We look for the biaxial strain in the (11-20) plane at which CaPt5 (P6/mmm) has a density of 15.281 g/cm³, within 0.030 g/cm³. The runs use PET-OMat-S in UPET. Runs can be carried out at -2, -1, 0, +1 and +2 % and at no other setting.

At 0 %, the first run yields 15.139 g/cm³.

The current result is too low. It is known that stretching a crystal usually lowers its density. The search therefore moves to -1 %, which yields 15.277 g/cm³.

The deviation from the target 15.281 g/cm³ is within the tolerance. The search ends here.